# Tuning the maximum zone-centre phonon frequency without LO shift of AlGaSbP (Pmm2) by biaxial strain in the (010) plane

Looking for the biaxial strain in the (010) plane that gives AlGaSbP (Pmm2) a maximum zone-centre phonon frequency without LO shift of 390.46 cm⁻¹ (within 0.90 cm⁻¹). Using PBEsol in the unnamed code. Settings are limited to -2, -1, 0, +1 and +2 %. Other values cannot be run.

First calculation at 0 % gives 395.56 cm⁻¹. Too high. One run does not show which way to go. Second run at -2 %: 404.29 cm⁻¹.

By a straight line through the last two points, the target lies at about +1.2 %. The run at +1 %, the closest setting available, gives 390.91 cm⁻¹. Close enough to 390.46 cm⁻¹. Search done after three runs.